Search over biaxial strain in the (111) plane for a target refractive index of TiCoSb (half-Heusler)

The biaxial strain in the (111) plane is sought at which the refractive index of TiCoSb (half-Heusler) comes to 4.496, to within 0.005. Runs use PBE with VASP. The entries for this crystal cover -2.4, -1.2, 0, +1.2 and +2.4 % and no other settings.

The first run, at 0 %, gives 4.516.

Too high so far. A second run at +1.2 % fixes the direction and gives 4.543.

The last two results, joined by a straight line, point to about -0.9 %. At -1.2 %, the nearest setting, the result is 4.495.

This value is close enough to 4.496, so no further runs are needed. Total: three runs.